**Finding the pressure that gives La4Y2O9 (C2/m) the density we want**

We run CP2K with PBE on La4Y2O9 (C2/m) and change the pressure until the density lands on 6.416 g/cm³, within 0.030 g/cm³. Here the calculations cover 0, 5, 10 and 15 GPa and no other settings.

Our first try is at 0 GPa, and it comes out at 6.148 g/cm³.

Right now we are too low. Here the physics helps: pressure raises the density. That points us to 5 GPa, which gives 6.402 g/cm³.

With 6.402 g/cm³ at 5 GPa, we meet the target of 6.416 g/cm³ and stop.